**Share of As replaced by Sb as a means of setting the lattice parameter a of Ga4As3P (P-43m)**

At which share of As replaced by Sb does the lattice parameter a of Ga4As3P (P-43m) reach 5.74 Å, within 0.02 Å? Calculations with PET-OMat-S in UPET are used to answer this. Calculations are available at 0, 33.3, 66.7 and 100 % and at no other settings.

We begin at 0 %, where the calculation yields 5.69 Å. Too low a value from the first run, made at the end of the available range, leaves only one direction open. The next run therefore uses 66.7 % and gives 5.93 Å. At 33.3 %, between 0 % and 66.7 %, whose results enclose the target, the calculation gives 5.81 Å. Between 0 % and 33.3 %, two adjacent settings, the target of 5.74 Å is passed, but both results miss it by more than the tolerance. Of these, 0 % comes nearest, at 5.69 Å. Linear interpolation places the target at about 14 %.